# A wanted Young's modulus and where to find it among crystals that contain copper

Our task is to find, among 11 crystals that contain copper, a crystal with a Young's modulus of 115.0 GPa, within 7.0 GPa. Each candidate is calculated in turn with r2SCAN, using the unnamed code. From earlier calculations we already know the mean nearest-neighbour distance of each candidate, as listed in the following table.

```json
[
  {"candidate": "InCuSe2 (I-42d)", "mean nearest-neighbour distance (Å)": 2.472},
  {"candidate": "AlCuRh (half-Heusler)", "mean nearest-neighbour distance (Å)": 2.442},
  {"candidate": "Al2CuAg (P3m1)", "mean nearest-neighbour distance (Å)": 2.640},
  {"candidate": "InCuSeS (Pm)", "mean nearest-neighbour distance (Å)": 2.379},
  {"candidate": "Ta2CuIr (I4/mmm)", "mean nearest-neighbour distance (Å)": 2.781},
  {"candidate": "Sc3CoCu2 (P-3m1)", "mean nearest-neighbour distance (Å)": 2.711},
  {"candidate": "Cu4BrCl3 (P-43m)", "mean nearest-neighbour distance (Å)": 2.336},
  {"candidate": "Al5CuWMo (P4/mmm)", "mean nearest-neighbour distance (Å)": 2.661},
  {"candidate": "AlCuSe2 (I-42d)", "mean nearest-neighbour distance (Å)": 2.408},
  {"candidate": "Ga2CuAgTeSe3 (P1)", "mean nearest-neighbour distance (Å)": 2.475},
  {"candidate": "TiAlCu (half-Heusler)", "mean nearest-neighbour distance (Å)": 2.502}
]
```

Earlier results for crystals that contain copper show that those with a larger mean nearest-neighbour distance mostly have a higher Young's modulus, and this guides our choice among the candidates. For the first candidate, Ga2CuAgTeSe3, the Young's modulus comes to 62.3 GPa. As the last result is too low, we pick Al2CuAg, whose mean nearest-neighbour distance of 2.640 Å is larger, and find 90.5 GPa. To raise the result, a candidate with a larger mean nearest-neighbour distance is selected: Sc3CoCu2 (2.711 Å), giving 116.7 GPa. The result lies close enough to the target of 115.0 GPa, and this crystal is therefore the one sought.